The aim of this search is to identify, among 11 crystals of space group Fm-3m, one whose effective electron mass equals 0.26 mₑ to within 0.01 mₑ. Each candidate was calculated individually with CP2K at the PBE level. The atomic positions and cell parameters used were those obtained from a previous r2SCAN relaxation.

The band gap of each candidate, as known from earlier calculations, is listed in the table below.

```
candidate,band gap (eV)
Ba2ZrHfO6,3.320
Cs2SnCl6,2.655
Ba2MgTeO6,2.060
Ba2HfTiO6,2.374
Mg2HfTiO6,1.184
Mg2ZrHfO6,0.730
Sr2TiPbO6,1.895
Ba2ZrTiO6,2.288
KSn2BiO6,1.026
Ba2TiSnO6,2.770
HfTiGe2O6,1.723
```

Among crystals of space group Fm-3m, a larger band gap has in earlier results mostly gone with a larger effective electron mass. The selection of candidates was guided accordingly.

We began with Ba2MgTeO6, obtaining an effective electron mass of 0.34 mₑ.

This is too high, so a crystal with a smaller band gap was chosen next: Sr2TiPbO6, with a band gap of 1.895 eV. It gives 0.37 mₑ.

The result for Sr2TiPbO6 moved away from the target, contrary to the rule of thumb, so the band gap is evidently not the only factor. As the result exceeds the target, we turned to Mg2HfTiO6, whose band gap is smaller (1.184 eV). The calculated value is 0.28 mₑ.

A linear estimate from the two most recent results places the target near a band gap of 1.026 eV. The nearest remaining candidate is KSn2BiO6, with 1.026 eV, which yields 0.26 mₑ.

This is the crystal sought, identified after four runs.